Determination of the share of Se replaced by S that gave Pb2TeSe (Cm) the wanted band gap

At which share of Se replaced by S does the band gap of Pb2TeSe (Cm) come to 0.938 eV, within 0.005 eV? r2SCAN calculations in GPAW were used to find out. Runs were restricted to 0, 33.3, 66.7 and 100 %.

Run one was done at 33.3 % and gave 0.848 eV. Too low. A further run at 66.7 % was made to establish the direction and returned 0.891 eV. Moving further in the same direction, a run at 100 % yielded 0.938 eV. The tolerance was met, and the search ended here.